## Screening films that contain gallium by minimum direct gap

Using PBE in the unnamed code, I calculate the minimum direct gap of one candidate at a time until one of 13 films that contain gallium reaches 1.92 eV, within 0.06 eV.

Earlier calculations give the mean nearest-neighbour distance of each candidate, listed in the table below.

| candidate | crystal structure | film | mean nearest-neighbour distance (Å) |
|---|---|---|---|
| Ca4LiGaAs4(010) | Cm | 4.2 Å | 2.631 |
| AgGaS2(110) | I-42d | 6.1 Å | 2.306 |
| Ga5Bi2Sb3(110) | – | 11 Å, Bi at the surface | 2.686 |
| GaAlAs2(100) | Pmn2_1 | 12.2 Å | 2.466 |
| AlGaO3(100) | C2/m | 6.0 Å | 1.825 |
| GaAs(10-10) | wurtzite | 17.5 Å | 2.464 |
| Al2Ga2AsN3(010) | Cm | 8.4 Å | 1.957 |
| GaIn4P5(11-20) | R3m | 8.3 Å | 2.496 |
| AlGa2P3(010) | Imm2 | 17.5 Å | 2.368 |
| GaInAsP(11-20) | R3m | 6.2 Å | 2.441 |
| Al3GaInAs5(11-20) | R3m | 4.1 Å | 2.442 |
| GaP(11-20) | wurtzite | 7.8 Å | 2.343 |
| GaIn4Sb5(100) | I-4m2 | 9.3 Å | 2.810 |

Within films that contain gallium, the earlier data show that a larger mean nearest-neighbour distance usually means a smaller minimum direct gap. This guides which crystal I look at next.

The first candidate is GaIn4Sb5(100). Its minimum direct gap comes out as 0.51 eV. Too low, so the next candidate should have a smaller mean nearest-neighbour distance. I pick AgGaS2(110), with 2.306 Å, which gives 1.99 eV. The linear estimate from the last two results is a mean nearest-neighbour distance of about 2.330 Å. Among the remaining crystals, GaP(11-20) with 2.343 Å is nearest, and its result is 1.98 eV. This candidate is the one I wanted, found after three runs.